### Volume per atom of CsSbH2O4 (P2_1) as a function of biaxial strain in the (001) plane

Target: a volume per atom of 18.71 Å³ ± 0.03 Å³ for CsSbH2O4 (P2_1). Setting varied: biaxial strain in the (001) plane. Method: MACE-MPA-0 in MACE. Runs are available only at -2.25, -1.5, -0.75 and 0 %.

The first run, at −1.5 %, gives 18.35 Å³. The result so far is too low. Since stretching a crystal usually gives it more volume, the next run uses −0.75 %, which gives 18.53 Å³. A straight line through the last two runs reaches the target at about 0.00 %. The nearest available setting, 0 %, gives 18.71 Å³. This is within the tolerance, and the search ends.